## Reaching a target volume per atom in SiGe6Sn (P3m1) by adjusting the strain along [0001] under uniaxial stress

The question here is at which strain along [0001] under uniaxial stress the volume per atom of SiGe6Sn (P3m1) reaches 23.584 Å³, within 0.040 Å³. We answer it with PBEsol calculations in VASP 6.6.1. The available settings are limited to -1.5, 0, +1.5 and +3 %.

The first run, at 0 %, gives 23.795 Å³. Our current value is too high, and stretching a crystal usually gives it more volume. The search therefore moves to −1.5 %, which gives 23.557 Å³. This is close enough to the target, and no further runs are needed.